Question: which of 15 crystals of space group P-3m1 has a Young's modulus of 121 GPa, within 20 GPa? The Young's modulus is calculated with PBEsol in VASP, one candidate at a time.

The mean nearest-neighbour distance of each candidate is known from earlier calculations. The table lists them.

\begin{tabular}{lr}
\hline
candidate & mean nearest-neighbour distance (Å) \\
\hline
Ca2MgSe3 & 2.8426 \\
HfW2C3 & 2.1936 \\
TiNbC2 & 2.2225 \\
Zr2Hf2CN3 & 2.2665 \\
RbAu3Se2 & 2.6476 \\
ScAl2GaO6 & 1.9030 \\
Y3AgIr2 & 2.9539 \\
BeAl2Rh3 & 2.4887 \\
PdRu & 2.6490 \\
Ti2O3 & 1.9896 \\
AlGaIn2O4 & 2.0396 \\
Hf2TiC2N & 2.2263 \\
SrCa2P2 & 2.8967 \\
SnPb2Se3 & 3.0089 \\
Cs2RbCl3 & 3.4462 \\
\hline
\end{tabular}

For crystals of space group P-3m1, earlier results indicate that the Young's modulus is mostly lower where the mean nearest-neighbour distance is larger. The search uses this to decide which candidate to try.

Starting with Hf2TiC2N gives a Young's modulus of 483 GPa.

This is too high. The next candidate is SnPb2Se3, whose mean nearest-neighbour distance is larger, at 3.0089 Å. It gives 78 GPa.

By a straight line through the two latest results, the target lies near a mean nearest-neighbour distance of 2.9258 Å. Y3AgIr2 is closest among the rest, at 2.9539 Å, and gives 120 GPa.

This is the crystal searched for. The search ends.